This section determines the strain along [0001] under uniaxial stress at which the electronic permittivity of Sc2InN3 (P-3m1) reaches 8.44, within 0.01. The answer is obtained from r2SCAN calculations in the unnamed plane-wave code. The available runs are restricted to the settings -2, -1, 0, +1 and +2 %.

The search starts at 0 %, where the result is 8.38. As the value is too low and its dependence on the setting is not yet known, the next run is placed at −1 %. It gives 8.36. A straight line through the last two runs reaches the target at about +3.0 %. The nearest available setting is +2 %, which gives 8.44. The value is within the tolerance of the target, so the search stops here, after three runs in total.

For reference, the complete sequence of runs is tabulated below.

| strain (%) | electronic relative permittivity |
|---|---|
| 0 | 8.38 |
| −1 | 8.36 |
| 2 | 8.44 |